For B8PN7 (Cm), the question is which strain along [100] under uniaxial stress gives a mean nearest-neighbour distance of 1.5955 Å within 0.0007 Å. Each run is a PBE calculation in VASP 6.6.1. Calculations are available only at -1.6, -0.8, 0, +0.8 and +1.6 %.

The search begins at +0.8 % with a result of 1.5935 Å.

The value so far is too low. Since stretching a crystal usually moves its atoms apart, the next run uses +1.6 %, which gives 1.5955 Å.

This is within the tolerance of the target, and the search ends after two runs.